To find which of 10 crystals that contain hafnium reaches a mean nearest-neighbour distance of 2.812 Å within 0.010 Å, the candidates are calculated one after another with SevenNet 0.13.0 at the SevenNet-l3i5 level. Listed below is the known mean atomic mass of each candidate crystal.

```
candidate	structure	mean atomic mass (u)
HfRu	CsCl type	139.78
Hf3WO8	Immm	70.61
HfNiF6	Fm-3m	43.90
HfSnPb2O6	I4mm	80.76
ZrHfTaN3	P3m1	82.11
Zr3HfN4	C2/m	63.52
HfTiO4	I4_1/a	48.39
HfNbO4	P-4m2	55.90
HfTiH2	Pm	57.09
SrCaHfPbO6	F-43m	60.94
```

Since earlier results for crystals that contain hafnium show that those with a higher mean atomic mass mostly have a larger mean nearest-neighbour distance, the mean atomic mass of each candidate offered a guide to where its mean nearest-neighbour distance would lie.

1. Calculated first, SrCaHfPbO6 has a mean nearest-neighbour distance of 2.239 Å.
2. The value lies below the target, which points to a candidate whose mean atomic mass is higher. For HfRu, with 139.78 u, the result is 2.811 Å.

This value matches the target of 2.812 Å within the tolerance, so this crystal is the one sought.